We look for the thickness of a film with (10-10) faces at which Zr2AlN (P6_3/mmc) has a mean nearest-neighbour distance of 2.3709 Å, within 0.0030 Å, and run PET-OMat-S calculations in UPET to find it. The data set contains runs at 5.6, 8.4, 11.2 and 14 Å only.

The search begins at 14 Å, which gives 2.4052 Å. A value that is too high at the outermost setting leaves only one direction open. The search therefore tries 8.4 Å next and obtains 2.3704 Å. That matches the target of 2.3709 Å within the tolerance, and the search ends after two runs.